Finding the biaxial strain in the (100) plane that gives Ga2In2Te3Se (Fmm2) the wanted band gap

The aim was to find the biaxial strain in the (100) plane at which Ga2In2Te3Se (Fmm2) has a band gap of 0.62 eV, to within 0.03 eV, using r2SCAN+rVV10 calculations in VASP. All structures were relaxed with r2SCAN before these calculations. Calculations are available only at -1.5, 0, +1.5 and +3 %, so the answer is limited to these settings.

The first run, at 0 %, gives 0.45 eV. The value is below the target, but a single run gives no direction, so we tried +3 % next and obtained 0.78 eV.

A straight line through the last two runs reaches the target at about +1.5 %. The nearest available setting is +1.5 %, which gives 0.62 eV. That is close enough to the target, 0.62 eV, and the search stops here after three runs.